# Searching films that contain potassium for a target electron affinity

We search 11 films that contain potassium for an electron affinity of 3.642 eV, with a tolerance of 0.100 eV, calculating one candidate at a time with r2SCAN in GPAW.

The following table gives the band gap for each candidate, as found in earlier calculations.

\begin{tabular}{lrrr}
\hline
candidate & crystal structure & film & band gap (eV) \\
\hline
KAgBr2(10-10) & P-3m1 & 14.7 Å & 2.6 \\
RbKIBr(110) & P4/mmm & 13.8 Å & 4.7 \\
K2HBrO(100) & P2\_1/m & 19.0 Å & 4.0 \\
KNaTe(001) & Pnma & 13.9 Å & 2.4 \\
KCl(110) & CsCl type & 10.6 Å & 5.1 \\
KAlMo2O8(10-10) & P-3m1 & 4.9 Å & 0.5 \\
KCrS2(11-20) & R-3m & 5.4 Å & 0.3 \\
KYS2(11-20) & R-3m & 8.1 Å & 2.9 \\
K2PtC2(11-20) & P-3m1 & 10.2 Å & 0.8 \\
KBrO3(11-20) & R3m & 8.9 Å & 4.6 \\
KHF2(100) & I4/mcm & 13.7 Å & 7.8 \\
\hline
\end{tabular}

Earlier results for films that contain potassium show that those with a larger band gap mostly have a smaller electron affinity, and we use this to guide the choice. For KAlMo2O8(10-10), the first candidate, the calculated electron affinity is 5.967 eV. To bring the value down, we pick a crystal with a larger band gap: K2HBrO(100), at 4.0 eV. This gives 0.649 eV. From a straight line through the two most recent results, we need a band gap of about 2.0 eV. KNaTe(001), with 2.4 eV, is the closest of the remaining candidates and gives 1.250 eV. The result is below the target, so we move to a crystal with a smaller band gap. We choose K2PtC2(11-20) (0.8 eV), which gives 1.493 eV. After four runs, the search stops without a match. Judging by the results so far and the rule that guided the search, the crystal we want should have a band gap between 0.5 eV and 0.8 eV, but none of the untried candidates falls in that range. The closest result was that of K2PtC2(11-20), at 1.493 eV.